In4SiO8 (C2/m), minimum direct gap. Want 3.54 eV, within 0.02 eV. Will scan pressure. mBJ calculations in VASP 6.6.1. Geometry came from an earlier relaxation with r2SCAN, not with the method used here. The available settings are 0, 4, 8, 12 and 16 GPa. Nothing in between can be run.

Initial setting 0 GPa. Got 3.24 eV.

The first run used the setting at one end of the range. Its value was too low. Only settings on one side are left, so 4 GPa is next. It gives 3.40 eV.

By a straight line through the last two points, the target lies at about 7.5 GPa. The run at 8 GPa, the closest setting available, gives 3.47 eV.

From a straight line through the last two results: about 12.0 GPa. Nearest setting, 12 GPa, gives 3.54 eV.

The result is within the tolerance. The search is finished after four runs.